This memo tracks a search over 14 crystals of space group C2/m. Target mean nearest-neighbour distance: 2.164 Å, within 0.030 Å. Runs use PBE in GPAW 26.7.0, one crystal at a time. The search starts from the known mean atomic mass of each crystal, listed here.

| candidate | mean atomic mass (u) |
|---|---|
| SnC3O8 | 23.6 |
| SiGe2 | 57.8 |
| Hf3SiO8 | 57.6 |
| KAu3S2 | 115.7 |
| HfTa2W4N7 | 98.1 |
| Co4RuSi10 | 41.2 |
| HfTi2C3 | 51.7 |
| S | 32.1 |
| KCu7O4 | 45.7 |
| WAs2 | 111.2 |
| Ba2LaTaO6 | 69.1 |
| Y2Sc3N5 | 38.3 |
| MgZnO2 | 30.4 |
| Ge3Sn2Se5 | 85.0 |

In earlier results for crystals of space group C2/m, mean atomic mass and mean nearest-neighbour distance mostly rise together. A higher mean atomic mass points to a larger mean nearest-neighbour distance. The next candidate is picked on that basis.

Run 1 is SnC3O8. The mean nearest-neighbour distance comes out at 1.564 Å.

The result is below target. We move to a higher mean atomic mass and pick Ge3Sn2Se5 (85.0 u). Result: 2.827 Å.

The last two results, on a straight line, point to a mean atomic mass of about 52.8 u. HfTi2C3 (51.7 u) is nearest and gives 2.188 Å.

This is the crystal that was looked for. The search ends after three runs.